This search looks for the biaxial strain in the (001) plane that gives AlGaIn2O6 (Cm) a density of 5.98 g/cm³. The tolerance is 0.01 g/cm³. Each run uses SevenNet-l3i5+D3(BJ) in SevenNet. Settings are fixed in advance. They are -2, -1, 0, +1 and +2 %, and runs are possible at these only.

The search starts at 0 %. The result is 5.91 g/cm³. So far the result is too low. Since stretching a crystal usually lowers its density, the search moves to -2 %. That run gives 6.04 g/cm³. The last two runs define a straight line. It meets the target near -1.1 %. The run is made at -1 %, the nearest setting, and gives 5.97 g/cm³. The result meets the target of 5.98 g/cm³ within the tolerance. The search stops after three runs.

All runs are collected below. The order is the order of calculation.

```
strain (%)	density (g/cm³)
0	5.91
-2	6.04
-1	5.97
```